## Choosing the biaxial strain in the (010) plane to tune the in-plane stress of La4FeCuO8 (Cmmm)

We searched for the biaxial strain in the (010) plane that brings the in-plane stress of La4FeCuO8 (Cmmm) to −2.855 GPa within 0.500 GPa, using PBEsol in VASP. We can run at -1.6, -0.8, +0.8 and +1.6 % and at no other setting.

At −1.6 %, the starting value is −5.341 GPa. Because more stretching needs more tensile stress, a result that is too low points to −0.8 %. That run gives −2.605 GPa. The target, −2.855 GPa, is met within tolerance, and the search ends. Exactly −2.855 GPa would follow at roughly −0.873 %, interpolated between runs.